The target is a substitution energy of -1.117 eV, with a tolerance of 0.080 eV. We compute candidates from 12 platinum-doped crystals one after the other, using PBEsol in the unnamed plane-wave code. We take the distance to the site's neighbours of each candidate from earlier calculations and collect it in the table below.

```
candidate  crystal structure                      defect  mean distance to neighbours (Å)
NbNiSi          half-Heusler  Pt-doped, cell of 24 atoms                             2.58
Ni9Sn2Sb              P4/mmm  Pt-doped, cell of 48 atoms                             2.66
ZnSnP2                 I-42d  Pt-doped, cell of 40 atoms                             2.31
NiSi                   P2_13  Pt-doped, cell of 32 atoms                             2.50
CaZnNiP2               I-4m2  Pt-doped, cell of 25 atoms                             2.51
Ta3Au                  Pm-3n  Pt-doped, cell of 32 atoms                             2.87
SrTiO3                I4/mcm  Pt-doped, cell of 40 atoms                             1.98
CuSn               NiAs type  Pt-doped, cell of 32 atoms                             2.68
CoNiCu4                 R-3m  Pt-doped, cell of 24 atoms                             2.46
CoNi4Ru3                P2/m  Pt-doped, cell of 32 atoms                             2.60
FeCo3                 P4/mmm  Pt-doped, cell of 32 atoms                             2.52
LuOs3B2               P6/mmm  Pt-doped, cell of 36 atoms                             2.21
```

Among platinum-doped crystals, a larger distance to the site's neighbours has mostly gone together with a lower substitution energy in earlier results, and the search makes use of this. The search opens with Pt-doped Ni9Sn2Sb. Its substitution energy is -0.095 eV. This is too high, so we take a crystal with a larger distance to the site's neighbours next: Pt-doped CuSn, whose distance to the site's neighbours is 2.68 Å. It gives -1.110 eV. The calculation for Pt-doped CuSn gives -1.110 eV, which lies within the tolerance. The search ends after two runs.